**Dependence of the volume per atom of NbVC (P3m1) on share of Nb replaced by W**

A target volume per atom of 12.411 Å³ for NbVC (P3m1), within 0.040 Å³, is approached by varying the share of Nb replaced by W, with each run computed using vdW-DF-cx in VASP. Calculations were restricted to 0, 33.3, 66.7 and 100 %.

A value of 11.526 Å³ results from the initial calculation at 100 %. The value from the first run at an extreme setting was found to be too low, which left settings on one side only. 33.3 % was taken next and gave 12.091 Å³. The last step went in the right direction but not far enough, so 0 % is tried next, giving 12.403 Å³. The target of 12.411 Å³ is thus met within the tolerance, and no further runs were required.